Calculations with r2SCAN, run in VASP, can tell us at which pressure the density of LuHfAlO5 (Amm2) comes to 7.54 g/cm³, within a tolerance of 0.01 g/cm³. Only the following settings can be computed: 0, 2, 4 and 6 GPa.

We begin at 0 GPa, which gives 7.37 g/cm³.

The value so far is too low. Since pressure raises the density, the next setting to try is 4 GPa, on the side this points to. It gives 7.54 g/cm³. This result is within the tolerance, which brings the search to an end.